The task: find which of 12 crystals of space group P-3m1 reaches a mean nearest-neighbour distance of 2.142 Å, within 0.040 Å, calculating one candidate at a time with PET-OMat-S in UPET.

The candidates and their known mean atomic mass are as follows:

| candidate | mean atomic mass (u) |
|---|---|
| Hf2TaC3 | 95.66 |
| Bi2SbTe3 | 153.75 |
| Cr2Co2SiGe | 53.76 |
| InCuB2C2 | 37.33 |
| Mg3Sb2 | 63.29 |
| Ti2CN | 30.44 |
| TlIr2Pb2 | 200.64 |
| SrAg2Se2 | 92.26 |
| ScMn2Sb2 | 79.67 |
| YAl2SiGe | 48.72 |
| Pb3SeS2 | 127.45 |
| Mn3Al2Co6Sb | 57.84 |

The choice is guided by earlier results for crystals of space group P-3m1: where the mean atomic mass is higher, the mean nearest-neighbour distance is mostly larger as well.

The search starts with Bi2SbTe3: 3.212 Å.

The value is too high, so Ti2CN is tried next for its lower mean atomic mass of 30.44 u. It gives 2.144 Å.

This is the crystal that was looked for, and the search ends.